For InAgSe2 (I-42d), the thickness of a film with (110) faces is to be found at which the electron affinity equals 4.65 eV within 0.03 eV. To this end, a series of calculations is performed in the unnamed plane-wave code with r2SCAN+D3(BJ)-ATM. Runs were possible at 6.4, 8.6, 10.7 and 12.9 Å only, and the discussion below is confined to these settings.

Beginning at 10.7 Å, the first run returns 4.54 eV. Because the value is too low and one run does not show which way to move, a second setting, 6.4 Å, is tried. The result there is 4.14 eV. Because the direction of the last step was wrong, the following run is placed at 12.9 Å, on the other side, and yields 4.64 eV. The deviation from the target is within the tolerance. The search is accordingly complete after three runs.

The entries below correspond to the runs just described and are given in the order of execution.

```json
[
  {"thickness (Å)": 10.7, "electron affinity (eV)": 4.54},
  {"thickness (Å)": 6.4, "electron affinity (eV)": 4.14},
  {"thickness (Å)": 12.9, "electron affinity (eV)": 4.64}
]
```